The task is to find, among 10 films with (001) faces that contain cobalt, one with a work function of 4.038 eV (within 0.030 eV). Candidates are calculated one by one using PBE in the unnamed plane-wave code. Here is the mean nearest-neighbour distance of each candidate, from earlier calculations.

| candidate | crystal structure | film | mean nearest-neighbour distance (Å) |
|---|---|---|---|
| CoMo2S4(001) | C2/m | 5.4 Å | 2.23 |
| CoWP(001) | Pnma | 10.1 Å | 2.26 |
| Al6Co(001) | – | 13 Å, Al at the surface | 2.60 |
| TiAl5Co(001) | – | 13 Å, Ti at the surface | 2.55 |
| CoIrSi2(001) | P2_1 | 9.2 Å | 2.36 |
| AlCoRu(001) | – | 8 Å, Ru at the surface | 2.49 |
| HfCo2Ni2As2(001) | – | 8 Å, Co at the surface | 2.41 |
| CoIrSiGe(001) | P2_1 | 9.6 Å | 2.34 |
| CoNiSi2(001) | P2_1 | 8.9 Å | 2.31 |
| Al2Co(001) | I4/mmm | 4.1 Å | 2.52 |

The choice is guided by earlier results for films with (001) faces that contain cobalt. There, crystals with a larger mean nearest-neighbour distance mostly had a smaller work function. For CoNiSi2(001), the first candidate, the calculation gives 4.683 eV. The last result sits above the target. Next comes AlCoRu(001), with its larger mean nearest-neighbour distance of 2.49 Å, and it gives 4.419 eV. Since the result is too high, we turn to Al6Co(001), which has a larger mean nearest-neighbour distance (2.60 Å). It gives 4.028 eV. This is the one. No further candidates are needed.